This section determines the biaxial strain in the (0001) plane that gives Al2SbAs (R3m) an in-plane stress of 1.956 GPa, within 0.200 GPa, from PBE calculations in VASP. The available settings are limited to -1.6, -0.8, +0.8 and +1.6 %.

Our starting point is -0.8 %, with a result of -1.017 GPa.

The current value is too low. Since more stretching needs more tensile stress, the next run uses +1.6 % and gives 1.865 GPa. The result meets the target of 1.956 GPa within the tolerance, so the search stops after two runs.